This section determines the number of layers for which GaS (P6_3/mmc) has an electron affinity of 3.148 eV, with a tolerance of 0.010 eV. The calculations were done with GPAW at the PBE0@PBE level. All calculations used geometries relaxed beforehand with PBE+D3(BJ). Runs are limited to 1, 2, 3 and 4 layers.

The search starts at 4 layers, with a result of 3.418 eV. The first run used a setting at one end of the range, and its result was too high. Only settings on one side of it remain, so 3 layers is run next. It gives 3.384 eV. The target has not yet been reached in this direction, and 2 layers is tried next. The result is 3.313 eV. The result moved toward the target without reaching it, so the setting is taken further to 1 layer, giving 3.155 eV. The deviation from the target is within the tolerance, which ends the search.